Search over share of Mo replaced by W for a given density of HfTa2Mo3C6 (Pm)

The aim of this series of runs is to find the share of Mo replaced by W at which the density of HfTa2Mo3C6 (Pm) reaches 14.882 g/cm³, within 0.200 g/cm³. Each run is a PBEsol calculation in VASP. Calculations in this data set can be run only at 0, 33.3, 66.7 and 100 %, and no intermediate settings are available.

The initial run is made at 0 % and gives 11.586 g/cm³. The search began at one end of the settings, where the result turned out too low. Only one direction was left open after that, and the following run, at 66.7 %, gave 13.831 g/cm³.

According to a linear estimate based on the last two runs, the target is reached at about 98 %. The nearest available setting is 100 %, where the result is 14.944 g/cm³. As this lies within the tolerance of the target, the search ended at this point.